We want to find the pressure at which the band gap of Ba2ZrSnO6 (Fm-3m) reaches 5.86 eV, within 0.02 eV. To answer this, we run HSE06 calculations in VASP. All structures had first been relaxed with r2SCAN, and the calculations were then done on those structures. Calculations can be run only at the settings 0, 1.5, 3 and 4.5 GPa.

Our starting point is 4.5 GPa. There the result is 6.21 eV.
Too high at the first, end-of-range setting. That leaves settings on one side only. The next, 1.5 GPa, gives 5.99 eV.
A linear estimate from the last two runs points to about -0.3 GPa. The nearest setting we can use is 0 GPa, and it gives 5.87 eV.
With this, the target of 5.86 eV is met within the tolerance, and we stop.